## Protocol: the pressure needed for a target lattice parameter c of WMoO6 (P4/mmm)

The question is at which pressure the lattice parameter c of WMoO6 (P4/mmm) reaches 7.6015 Å, within 0.0070 Å. I answer it with r2SCAN calculations in VASP 6.6.1. The set of settings I can compute is fixed to 0, 4, 8 and 16 GPa, and no other setting can be checked.

I start at 4 GPa. The result is 7.5614 Å. The last run left the value too low. Given that pressure usually shortens the lattice parameters, the next setting should be 0 GPa. With it I get 7.6019 Å. This is within the tolerance, so I stop here.